# Locating the thickness of a film with (110) faces at which MgTe (rock salt) attains a target ionisation energy

We determine the thickness of a film with (110) faces at which the ionisation energy of MgTe (rock salt) reaches 5.09 eV within 0.01 eV, using PBEsol calculations in GPAW. The calculations used structures relaxed at the r2SCAN level. Calculations are available only at the following settings: 4.2, 8.4, 12.5 and 16.7 Å.

The first run, at 16.7 Å, gives 4.83 eV. An extreme setting was tried first. Its result was too low, which leaves only the settings on one side of it. Of these, 12.5 Å is run next and gives 4.87 eV. The last step moved toward the target but not far enough. The next run, at 8.4 Å, gives 4.96 eV. Proceeding in the same direction to 4.2 Å gives 5.09 eV. With this result inside the tolerance, the search concludes after four runs.